On the ionisation energy of films with (11-20) faces and the search for a target value

Among 11 films with (11-20) faces, we seek one with an ionisation energy of 7.4 eV within 0.1 eV. The ionisation energy is calculated for one candidate at a time with PBE0@PBE in GPAW. Prior to these calculations, all structures had been relaxed using PBEsol.

The band gap of each candidate, known from earlier calculations, is listed below.

| candidate | crystal structure | film | band gap (eV) |
|---|---|---|---|
| LiInO2(11-20) | R-3m | 6.4 Å | 3.84 |
| AlP(11-20) | wurtzite | 5.8 Å | 2.69 |
| ZnCdSeS(11-20) | P3m1 | 6.1 Å | 3.83 |
| NaTaO3(11-20) | R3c | 8.2 Å | 5.41 |
| Al2GaAs2P(11-20) | P3m1 | 5.9 Å | 1.61 |
| Li2Ga2S3O(11-20) | – | 8 Å, O at the surface | 4.16 |
| TaAgO3(11-20) | R-3c | 8.2 Å | 4.31 |
| AlInP2(11-20) | R3m | 4.0 Å | 3.43 |
| GaIn2P3(11-20) | P3m1 | 6.1 Å | 1.84 |
| Al2InAsP2(11-20) | P3m1 | 4.0 Å | 3.41 |
| Al2SbAs(11-20) | P3m1 | 6.3 Å | 1.77 |

For films with (11-20) faces, prior data suggest that the band gap and the ionisation energy rise together: a larger band gap mostly coincides with a higher ionisation energy. This relation is used to guide the search.

The search starts with Li2Ga2S3O(11-20), which gives 6.9 eV. The value lies below the target. The next candidate, NaTaO3(11-20), has a larger band gap of 5.41 eV and gives 8.1 eV. A linear estimate places the target at a band gap of about 4.68 eV. Among the candidates still available, TaAgO3(11-20) (4.31 eV) lies nearest and returns 7.4 eV. Its result meets the target of 7.4 eV, so this is the crystal that was looked for.